## On the number of layers required for a given minimum direct gap of HfS2 (CdI2 type)

This section seeks the number of layers that brings the minimum direct gap of HfS2 (CdI2 type) to 2.014 eV within 0.010 eV, using a series of PBE+D3(BJ) calculations in VASP. The set of settings at which calculations were possible is limited to 1, 2, 3 and 5 layers.

At 3 layers, the initial run yields 1.924 eV.

This value is too low. Since a single run does not indicate in which direction to proceed, a second calculation is made at 2 layers, which yields 2.017 eV.

The target is thus reached within the tolerance, and the search ends here.